We sought, among 11 point defects in crystals that contain sulfur, a crystal with a gap between filled and empty levels of 1.247 eV, within 0.080 eV. The gap between filled and empty levels was calculated for one candidate at a time with HSE06+D3(BJ) in the unnamed plane-wave code.

For reference, the values of distance to the site's neighbours obtained in earlier calculations are summarised below for all candidates.

<table>
<tr><th>candidate</th><th>crystal structure</th><th>defect</th><th>mean distance to neighbours (Å)</th></tr>
<tr><td>SiS2</td><td>P2_1/c</td><td>Ge-doped, cell of 36 atoms</td><td>2.21</td></tr>
<tr><td>Zn2In2S5</td><td>R3m</td><td>Cd-doped, cell of 36 atoms</td><td>2.49</td></tr>
<tr><td>Bi3Te2S</td><td>P-3m1</td><td>Sb-doped, cell of 36 atoms</td><td>3.05</td></tr>
<tr><td>GeS2</td><td>P4_2/nmc</td><td>Se-doped, cell of 24 atoms</td><td>2.34</td></tr>
<tr><td>TiS2</td><td>CdI2 type</td><td>Sb-doped, cell of 27 atoms</td><td>2.79</td></tr>
<tr><td>NbS3</td><td>P-1</td><td>Ta-doped, cell of 32 atoms</td><td>2.52</td></tr>
<tr><td>HfS2</td><td>CdI2 type</td><td>Se-doped, cell of 27 atoms</td><td>2.65</td></tr>
<tr><td>S</td><td>P3_221</td><td>Li-doped, cell of 27 atoms</td><td>2.50</td></tr>
<tr><td>Hf2PtS6</td><td>P-3m1</td><td>As-doped, cell of 36 atoms</td><td>2.64</td></tr>
<tr><td>HfS3</td><td>P2_1/m</td><td>I-doped, cell of 32 atoms</td><td>2.86</td></tr>
<tr><td>SnS2</td><td>P6_3mc</td><td>Cd-doped, cell of 54 atoms</td><td>2.59</td></tr>
</table>

The choice of the next candidate draws on earlier results for point defects in crystals that contain sulfur, in which a larger distance to the site's neighbours was mostly accompanied by a smaller gap between filled and empty levels.

The first calculation, for Sb-doped TiS2, yields a gap between filled and empty levels of 0.000 eV. The result is under the target, so we moved to Ta-doped NbS3, a crystal with a smaller distance to the site's neighbours (2.52 Å). Its value is 0.964 eV. From the last two results, a linear estimate gives a distance to the site's neighbours of approximately 2.44 Å. Among the candidates not yet calculated, Cd-doped Zn2In2S5 (2.49 Å) is nearest, and its value is 1.208 eV. This is the crystal sought, identified after three runs.